The mean nearest-neighbour distance of Ga (Cmce) as a function of strain along [010] under uniaxial stress

The search concerns Ga (Cmce) and asks which strain along [010] under uniaxial stress brings its mean nearest-neighbour distance to 2.5094 Å, within 0.0007 Å. The answer is obtained from MACE-MPA-0 calculations in MACE. Calculations are available only at -2.4, -1.6, -0.8 and 0 %.

At 0 %, the starting point, the calculation gives 2.5201 Å. Stretching a crystal usually moves its atoms apart, as is known. As the value so far is too high, the search continues with -0.8 %, which produces 2.5143 Å. A straight line through the last two runs reaches the target at about -1.48 %. The nearest available setting lies at -1.6 %, where the result is 2.5093 Å. This lies within the tolerance, and no further runs are required.